The question is which of 9 crystals with the half-Heusler structure that contain phosphorus has a longitudinal speed of sound of 7.0 km/s, within 0.1 km/s. The longitudinal speed of sound is calculated with PBEsol in Quantum ESPRESSO, one candidate at a time. Earlier calculations already give the volume per atom of every candidate. They are listed below.

```
candidate	volume per atom (Å³)
LiMgP	17.72
ScNiP	14.74
TaRuP	16.20
ScPdP	17.32
ZrCoP	14.94
LiZnP	15.16
NaSrP	28.30
LiHgP	18.55
NbRuP	16.14
```

Earlier results for crystals with the half-Heusler structure that contain phosphorus point to a rule that holds for most of them: a larger volume per atom goes with a lower longitudinal speed of sound. The candidates were picked on that basis. The first candidate is ZrCoP, with a longitudinal speed of sound of 6.7 km/s. The value is too low, so a smaller volume per atom is needed. ScNiP, at 14.74 Å³, gives 7.0 km/s. This is the crystal in question. The search is finished after two runs.